## Search among crystals that contain zinc for a target Debye temperature

Calculations with CHGNet 0.3.0 in the chgnet package are made for one candidate after another, to find which of 13 crystals that contain zinc has a Debye temperature of 424 K within 10 K.

For all candidates the mean atomic mass is known in advance, as listed here.

| candidate | mean atomic mass (u) |
|---|---|
| LiZnN (half-Heusler) | 29 |
| ZnSiN2 (P3m1) | 30 |
| Zn2CdO3 (Cmc2_1) | 49 |
| ZnTeO4 (P2/c) | 43 |
| MgZnMo2O8 (P2) | 34 |
| ZnCd3Te4 (P-43m) | 114 |
| ZnSnPF (P4/mmm) | 59 |
| LiZnAs (half-Heusler) | 49 |
| ZnSnN2 (P3m1) | 53 |
| MgZnW2O8 (P2) | 49 |
| ZnCdO2 (Cm) | 52 |
| ZnGeP2 (I-42d) | 50 |
| LiZnP (half-Heusler) | 34 |

Earlier results for crystals that contain zinc show that those with a higher mean atomic mass mostly have a lower Debye temperature. This guides the choice of candidates.

The first candidate is ZnSnN2, whose Debye temperature comes out as 294 K.

The value lies below the target. The next candidate has a lower mean atomic mass: LiZnN, at 29 u, which gives 425 K.

This crystal is the one sought, and the search ends here.